### Adjusting the pressure to obtain a target lattice parameter b for Ti8CN3 (C222)

The aim was to find the pressure at which the lattice parameter b of Ti8CN3 (C222) reached 8.712 Å within 0.010 Å. This was determined from PBEsol calculations in Quantum ESPRESSO. The grid of settings comprised 0, 4, 8 and 12 GPa only.

At 0 GPa, the initial calculation yielded 8.795 Å.

The result was too high. It is known that pressure usually shortens the lattice parameters. The search therefore moved to 4 GPa, and this run gave 8.712 Å.

With this result inside the tolerance, the search ended.